### Finding the biaxial strain in the (010) plane at which MnFeNiPt (Pmmm) reaches a chosen density

For MnFeNiPt (Pmmm), the question is what biaxial strain in the (010) plane gives a density of 11.42 g/cm³, within 0.01 g/cm³. Runs at different settings were calculated in GPAW 26.7.0 with PBE. It should be kept in mind that runs are possible only at 0, +0.8, +1.6 and +2.4 %.

A first run is made at 0 %, and it gives 11.52 g/cm³. Because stretching a crystal usually lowers its density, and the value at this point is too high, it makes sense to move to +0.8 %. This run gave 11.47 g/cm³.

Drawing a straight line through the last two results puts the target at about +1.60 %. The closest available setting is +1.6 %, and there the value is 11.42 g/cm³. This is within the tolerance of the target, so the search ends here.

The following table gathers every run from this section, listed in the order they were made.

```json
[
  {"strain (%)": 0, "density (g/cm³)": 11.52},
  {"strain (%)": 0.8, "density (g/cm³)": 11.47},
  {"strain (%)": 1.6, "density (g/cm³)": 11.42}
]
```